The goal is a minimum direct gap of 3.9 eV, with a tolerance of 0.1 eV, among 11 crystals of three elements. We work through them one by one with MS2 calculations in VASP 6.6.1. Just so it's clear, the relaxation of the structures was done earlier, with rev-vdW-DF2. Here's the mean atomic mass of each candidate, known before we start.

```
candidate	structure	mean atomic mass (u)
SnPb2I6	P3m1	143.83
W2SeS3	P2/m	90.47
GeBi4Te7	P-3m1	150.15
MgPbO2	P4mm	65.88
WMoS4	P-6m2	68.01
Pb2SO	P-4m2	115.61
Sb2TeSe2	R3m	105.81
Sc2TeSe2	R3m	75.09
AlB2N3	Cm	15.10
PtSnSe4	P2/c	104.95
InPO3	R3m	38.76
```

The choice is guided by earlier results for crystals of three elements, in which a higher mean atomic mass mostly came with a smaller minimum direct gap. Let's begin with SnPb2I6. Its minimum direct gap is 2.2 eV. Too low. We go to a lower mean atomic mass and take Sc2TeSe2, whose mean atomic mass is 75.09 u. That gives 1.3 eV. Against what the rule of thumb suggests, Sc2TeSe2 takes us further from the target, which shows the mean atomic mass isn't the whole story. Since that's too low, we look for a lower mean atomic mass. For InPO3 the mean atomic mass is 38.76 u, and the result is 1.5 eV. We're under the target, so the next candidate should have a lower mean atomic mass. AlB2N3 has 15.10 u, and it comes out at 3.9 eV. This result falls within the tolerance, which makes this crystal the one being looked for.